Here the search runs over 12 crystals of space group R3m that contain phosphorus, seeking a minimum direct gap of 0.8 eV within 0.1 eV. We compute one candidate at a time, with LDA in Quantum ESPRESSO 7.5. Earlier calculations give the following values of volume per atom for the candidates.

| candidate | volume per atom (Å³) |
|---|---|
| In4AsP3 | 25.3 |
| GePbAsP | 27.9 |
| Al2Ga3As2P3 | 20.7 |
| Al4AsP3 | 20.6 |
| AlB3As2P2 | 14.4 |
| Ga4AsP3 | 20.2 |
| Al2AsP | 21.2 |
| GaAlP2 | 20.0 |
| Al2SbP | 24.0 |
| Al3GaAs3P | 21.7 |
| Al3In2As3P2 | 23.3 |
| Al3InP4 | 21.1 |

Among crystals of space group R3m that contain phosphorus, a larger volume per atom has mostly gone together with a smaller minimum direct gap in earlier results, and we use this to choose. Our first choice is Ga4AsP3. Its minimum direct gap is 1.2 eV. Too high. The next candidate, Al3GaAs3P, has a larger volume per atom (21.7 Å³) and gives 1.2 eV. That is too high, so next we take a crystal with a larger volume per atom: Al2SbP, whose volume per atom is 24.0 Å³. It gives 0.4 eV. Fitting a straight line to the last two results gives a volume per atom of about 22.8 Å³ for the target. The best match left is Al3In2As3P2, with 23.3 Å³, and it gives 0.8 eV. Since the result lies within the tolerance, this is the crystal sought and no further candidates need checking.